### Setting the volume per atom of TiWO4 (Cmmm): a search over strain along [010] under uniaxial stress

Search over strain along [010] under uniaxial stress for TiWO4 (Cmmm). Goal: volume per atom 10.92 Å³ ± 0.02 Å³. Each run uses PBEsol in SIESTA 5.4.2. Runs are available only at 0, +1, +2 and +3 %.

Run 1 at 0 % yields 10.73 Å³. The last result was too low. Given that stretching a crystal usually gives it more volume, +1 % is chosen next. It yields 10.80 Å³. A straight line through the last two runs reaches the target at about +2.7 %. The nearest available setting, +3 %, gives 10.95 Å³. The target lies between the results at +1 % and +3 %. Next run at +2 %, between the two: 10.87 Å³. No setting meets the tolerance. The target 10.92 Å³ lies between the results of the neighbouring settings +2 % and +3 %, but neither is close enough. The closest is +3 %, at 10.95 Å³. Linear interpolation between the two reaches the target at about +2.6 %.

The following table lists each of the runs above in the order in which they were carried out.

| strain (%) | volume per atom (Å³) |
|---|---|
| 0 | 10.73 |
| 1 | 10.80 |
| 3 | 10.95 |
| 2 | 10.87 |